For CsKY2Cd2N4 (I-42m), the biaxial strain in the (001) plane is sought at which the minimum direct gap equals 1.075 eV, with a tolerance of 0.008 eV. The values are obtained from calculations with PBEsol in VASP. Results can be obtained at -1.6, -0.8, 0, +0.8 and +1.6 %, and at no other settings.

The search begins at 0 %, where the result is 1.112 eV. This value is too high, and a single run does not indicate in which direction to proceed. A second run is therefore made at −0.8 %, giving 1.153 eV.

Drawing a straight line through the two most recent runs gives an estimate of about +0.72 %. Of the available settings, +0.8 % lies nearest, and the run there gives 1.072 eV. The value falls within the accepted tolerance, which brings the search to an end after three runs.